We look for the thickness of a hydrogen-capped film with (110) faces that brings the electron affinity of GeSn (zinc blende) to 3.538 eV, allowing a deviation of 0.030 eV. The runs are PBEsol calculations carried out in GPAW. The calculations use crystal structures that had already been relaxed with another method, PBE. Here the available settings are 4.4, 6.6, 8.8 and 11 Å, and results exist for no others.

We begin at 8.8 Å and obtain 3.965 eV. That lies above the target. To learn which way to move, we add a run at 11 Å, which gives 4.151 eV. This moved away from the target, so we turn round and try 6.6 Å, on the other side, obtaining 3.834 eV. We are closer but not yet there, so the next run goes further, to 4.4 Å, and gives 3.542 eV. This is within the tolerance, so the search ends here after four runs.